Using PBE in VASP 6.6.1, the biaxial strain in the (001) plane was adjusted from run to run to bring the mean nearest-neighbour distance of Mg3Zn2Cd3O8 (Pmm2) to 2.164 Å, within 0.003 Å. The available settings are limited to -3, -1.5, 0, +1.5 and +3 %.

The search begins at +3 %, which yields 2.174 Å.

The value so far is too high. Since stretching a crystal usually moves its atoms apart, the next run used +1.5 %, which gave 2.163 Å.

This meets the target within the tolerance, and the search finished after two runs.